## Screening crystals that contain lanthanum for a target volume per atom

Which of 13 crystals that contain lanthanum has a volume per atom of 21.78 Å³, within 0.70 Å³? The volume per atom is calculated with PET-OMat-S in UPET, one candidate at a time.

The table below lists the mean atomic mass of each candidate, which is already known.

| candidate | mean atomic mass (u) |
|---|---|
| LaCuPb (P6_3/mmc) | 136.55 |
| LaTiO3 (Pnma) | 46.95 |
| La4CdS6O (P6_3mc) | 73.03 |
| La3Al2FeO9 (P4/mmm) | 44.70 |
| LaAl2Sb2 (P-3m1) | 87.28 |
| LaMgGe (I4_1md) | 78.61 |
| La2CrAlO6 (R-3) | 45.28 |
| La2MnAlO6 (P4/mmm) | 45.57 |
| LaPd2P2 (I4/mmm) | 82.74 |
| La2Sb (I4/mmm) | 133.19 |
| BaLaCuBO5 (P4bm) | 47.84 |
| La5Si5I3 (C2/m) | 93.51 |
| LaMgBN (P4/nmm) | 47.01 |

The choice is guided by earlier results for crystals that contain lanthanum: where the mean atomic mass is higher, the volume per atom is mostly larger too. First up: LaTiO3, with a volume per atom of 12.60 Å³. With the value too low, LaAl2Sb2 is tried next for its higher mean atomic mass of 87.28 u. Result: 27.29 Å³. From the last two results, a straight line points to a mean atomic mass near 72.15 u. Running La4CdS6O, at 73.03 u, gives 22.81 Å³. Above target, so the search moves to a lower mean atomic mass: BaLaCuBO5 at 47.84 u gives 13.39 Å³. Outcome: no crystal found. The results and the guiding rule point to a mean atomic mass between 47.84 u and 73.03 u for the wanted crystal, with 21.78 Å³ as the aim, yet no untried candidate lies in that interval. Runs made: four runs. Closest result: 22.81 Å³, for La4CdS6O.